Finding the thickness of a film with (10-10) faces that gives PdSb (NiAs type) the right mean nearest-neighbour distance

The question is which thickness of a film with (10-10) faces gives PdSb (NiAs type) a mean nearest-neighbour distance of 2.754 Å, within a tolerance of 0.002 Å. Each step is a calculation with PBE, carried out in SIESTA 5.4.2. Because runs can only be performed at 3.6, 7.2, 10.7 and 14.3 Å, the question comes down to choosing among these settings.

To begin with, a run at 7.2 Å gives 2.731 Å. This result is below the target, and one run alone cannot show which way the setting should move, so the next run is made at 14.3 Å, giving 2.755 Å. This is within the tolerance of the target value, so no further runs are needed.